Using PBEsol in the unnamed code, we searched for the pressure that brings the volume per atom of CaMnO3 (cubic perovskite) to 10.40 Å³, with a tolerance of 0.02 Å³. The set of settings we were able to run comprises -2, -1, 0, 0.3, 0.7, 1.5, 3, 5, 7.5 and 10 GPa and nothing else.

The search opened with a run at 0 GPa, which gave 10.28 Å³.

The value obtained so far was too low, and since pressure lowers the volume per atom, the search moved to -1 GPa, which gave 10.34 Å³.

Drawing a straight line through the two most recent results puts the target near -2.00 GPa. We therefore chose -2 GPa, which is as close as the settings allow, and found 10.39 Å³.

The target of 10.40 Å³ is therefore met at -2 GPa, where the value is 10.39 Å³, and three runs were needed to get there.